My aim in this section is to find the strain along [010] under uniaxial stress at which IrRu4 (Cm) attains a volume per atom of 13.35 Å³, to within 0.02 Å³. The calculations were done with PBEsol, using VASP. The available data are limited to the settings -3, -1.5, 0, +1.5 and +3 %.

The run at 0 %, with which I began, gives 13.46 Å³.

The search has so far produced a value that is too high. As stretching a crystal usually gives it more volume, the setting to try next is -1.5 %. Its result is 13.36 Å³. This lies within the tolerance of the target, so I end the search here, after two runs.